**Screening crystals that contain tin for a given density**

This entry searches 14 crystals that contain tin for one with a density of 8.0 g/cm³, within 0.2 g/cm³. Candidates are calculated one by one with TPSS in VASP.

Known mean atomic mass for each candidate:

| candidate | structure | mean atomic mass (u) |
|---|---|---|
| In4Au3Sn2 | P3m1 | 143.07 |
| CaSn2Sb2 | P-3m1 | 104.20 |
| MgAuSn | half-Heusler | 113.33 |
| MnAg2Sn | Heusler | 97.35 |
| SnO2 | Pbca | 50.24 |
| Ca3SnO | Pm-3m | 50.99 |
| LiAuSn2 | P-3m1 | 110.33 |
| BeCdSnPbAs4 | I-4 | 93.38 |
| ScInSnC2 | P-4m2 | 60.50 |
| TiSnO3 | cubic perovskite | 42.91 |
| Sn3PbSe4 | Pm-3m | 109.90 |
| Na2SnCl6 | Fm-3m | 41.93 |
| ZnSnO3 | R3c | 46.42 |
| SiSn | wurtzite | 73.40 |

For crystals that contain tin, mean atomic mass and density mostly rise together: a higher mean atomic mass, a higher density. This guides which candidate comes next.

Starting with TiSnO3 gives a density of 5.9 g/cm³.

Too low, so the search moves to a higher mean atomic mass. ScInSnC2 has 60.50 u and gives 4.9 g/cm³.

The rule of thumb fails for ScInSnC2. Its result lies further from the target. Other things than the mean atomic mass matter too. Search continues. To bring the value up, the next candidate needed a higher mean atomic mass, so I took LiAuSn2 (110.33 u), which gave 8.1 g/cm³.

This is the one that was looked for, with the target of 8.0 g/cm³ met.